Here the question is which of 16 crystals of space group R-3m gives a density of 4.9 g/cm³. A deviation of 0.3 g/cm³ is allowed. The density is calculated candidate by candidate, using PBEsol in VASP 6.6.1. Each candidate comes with a known mean atomic mass. The values are listed here.

```
candidate	mean atomic mass (u)
BaZn	101.36
MgZr4O8	39.78
KPt2S3	87.57
NaTiSe2	57.20
LuSF	75.34
CoRh	80.92
Sr2PCl	60.42
AlGaAg6F12	48.60
GaHgSe2	107.06
Al2Cu3Ag3	71.03
Mg4ZnSb	47.39
ZnNi	62.04
RbKMn2O3	40.35
MgAl3Si8	27.49
NaTiS2	33.74
ZrHf4N5	87.52
```

Earlier results cover crystals of space group R-3m. In them, the density is mostly higher where the mean atomic mass is higher. This helps decide which candidate to try.

Start with ZnNi. The calculation gives 8.8 g/cm³. The result is above the target. A crystal with a lower mean atomic mass is needed. NaTiS2 has a mean atomic mass of 33.74 u, and it gives 3.2 g/cm³. Draw a straight line through the last two results. It reaches the target near a mean atomic mass of 42.33 u. The closest remaining candidate is RbKMn2O3, with 40.35 u. Its result is 2.9 g/cm³. Against the rule of thumb, RbKMn2O3 moved the result away from the target. The mean atomic mass is not the only factor. The search continues. Since the result falls short of the target, the next candidate has a higher mean atomic mass. We take NaTiSe2 (57.20 u) and find 4.7 g/cm³. NaTiSe2 gives 4.7 g/cm³. This meets the target of 4.9 g/cm³. The search took four runs.